Which thickness of a film with (110) faces gives Cu (fcc) the wanted mean nearest-neighbour distance

I looked for the thickness of a film with (110) faces that brings the mean nearest-neighbour distance of Cu (fcc) to 2.4555 Å, within 0.0007 Å, using PET-OMAD-S in UPET and trying one setting after another. The settings open to us are 5, 6.3, 7.5 and 8.8 Å, and no other values can be run.

At 5 Å, the first calculation came out at 2.4413 Å. With the first run at the very end of the range and its value too low, there was just one direction left to go. 7.5 Å came next and gave 2.4494 Å. The change was in the right direction, only too small, so I moved further to 8.8 Å. That gave 2.4558 Å. Since this lies within the tolerance, the search was complete after three runs.